### Which shear strain between [11-20] and [0001] gives SiC (P3m1) the wanted band gap

At which shear strain between [11-20] and [0001] does the band gap of SiC (P3m1) reach 1.59 eV, within 0.01 eV? This is answered with PBEsol calculations in GPAW. The accessible settings are limited to 0, +0.75, +1.5 and +2.25 %, and no intermediate values can be run.

The search starts at +1.5 %, which gives 1.54 eV. Too low so far. With only one run the direction is unknown, so +2.25 % is tried next and gives 1.48 eV. Using a straight line through the last two runs, the estimate is about +0.88 %. The nearest setting, +0.75 %, yields 1.59 eV. This meets the target of 1.59 eV within the tolerance, and no further runs are needed after three runs.

In order of execution, the runs discussed so far are summarized below.

```
strain (%)	band gap (eV)
1.5	1.54
2.25	1.48
0.75	1.59
```